### Search over strain along a shortest lattice vector under uniaxial stress for a target band gap of Bi2Te3 (single layer)

Runs with PW91 in FLEUR were carried out on Bi2Te3 (single layer) to find the strain along a shortest lattice vector under uniaxial stress that gives a band gap of 0.87 eV, within 0.01 eV. All calculations were performed on structures previously relaxed with PBEsol. For this question, results can be obtained at 0, +1, +2 and +3 % only.

A first run was made at 0 %, giving 1.02 eV. Since the first run, at an extreme setting, gave a value that was too high, the settings on one side only are left. The next run is made with +2 %, giving 0.92 eV.

A linear estimate from the last two runs places the target near +3.0 %. The closest available setting is +3 %, where 0.87 eV was obtained. The tolerance is met, so the search is ended here.

The runs reported so far are collected in the following table, in the order in which they were made.

| strain (%) | band gap (eV) |
|---|---|
| 0 | 1.02 |
| 2 | 0.92 |
| 3 | 0.87 |